## Matching a wanted mean nearest-neighbour distance within crystals of two elements

Candidates: 13 crystals of two elements. Target mean nearest-neighbour distance: 2.2260 Å, within 0.0200 Å. Method: MACE-MPA-0 in MACE 0.3.16, one candidate at a time.

Each candidate's mean atomic mass is listed below. No calculation is needed for it.

```
candidate  structure  mean atomic mass (u)
RuSe2           Pnnm                 86.34
TaAl            C2/m                103.97
NbMo            Cmme                 94.43
IrRu           P-3m1                146.64
LiNi8         I4/mmm                 52.94
Y2O3            Pccn                 45.16
CrSb        P6_3/mmc                 86.88
Al3Co2         P-3m1                 39.76
Nb2S5         I4/mmm                 49.44
Pd2Si          P-62m                 80.31
MnRu3           Pmmm                 89.54
CuPt3         P4/mmm                162.20
Sc5Pb3      P6_3/mcm                105.80
```

Earlier results cover crystals of two elements. In these, the mean nearest-neighbour distance is mostly larger where the mean atomic mass is higher. The search uses this as a guide.

Candidate one is MnRu3. Result: 2.6337 Å. The result is too high. Next is Y2O3, with a lower mean atomic mass (45.16 u). It gives 2.2326 Å. This is the crystal sought. The search ends after two runs.